# Search over strain along [11-20] under uniaxial stress for a wanted uniaxial stress of ZnCdTe2 (P3m1)

What strain along [11-20] under uniaxial stress brings the uniaxial stress of ZnCdTe2 (P3m1) to −0.54 GPa, within 0.08 GPa? This was settled by calculations with PBEsol, using GPAW. Calculations are restricted to the settings -1.5, -0.75, +0.75 and +1.5 %, and no others can be run.

At −0.75 %, the first run gave −0.37 GPa.

The run so far gave a value that is too high, and more stretching needs more tensile stress. This points towards −1.5 %, which was run next and gave −0.76 GPa.

Neither −1.5 % nor −0.75 % gives a result within the tolerance, although the target of −0.54 GPa lies between their results and no available setting lies between them. The closest value, −0.37 GPa, was obtained with −0.75 %. The target would be reached at about −1.08 % on a straight line between the two.